Searching among crystals of space group P3m1 that contain carbon for a crystal with a chosen shear modulus

The search covers 14 crystals of space group P3m1 that contain carbon and looks for a shear modulus of 147 GPa, allowing 6 GPa. Candidates are calculated singly with PET-OMAD-S, using UPET.

For each candidate, the formation energy is known from previous calculations. The values are as follows.

```
candidate	formation energy (eV/atom)
GePb2C	1.033
Hf2NbC2N	-1.191
Hf5NbAl2C4	-0.808
TiW3C2N2	-0.598
Ta4NbWC6	-0.533
HfTiWC3	-0.666
HfNbWC3	-0.537
HfTaWC3	-0.561
Ta2Nb2CN	-0.784
Ta2WSi3C6	0.121
HfWMoC3	-0.283
HfVWC3	-0.475
HfGeSnC	0.398
MgAl2GeC	0.124
```

Since, among crystals of space group P3m1 that contain carbon, the shear modulus has mostly been lower where the formation energy is higher, the workflow takes this into account when choosing the next candidate.

Beginning with HfGeSnC, the workflow obtains a shear modulus of 41 GPa. With the last result too low, TiW3C2N2 is chosen next for its lower formation energy of -0.598 eV/atom. Its calculation gives 199 GPa. A straight line through the last two results puts the target at a formation energy of about -0.270 eV/atom. Of the remaining candidates, HfWMoC3 comes closest with -0.283 eV/atom, and it gives 144 GPa. The target is met by HfWMoC3, with 144 GPa, and the workflow finishes after three runs.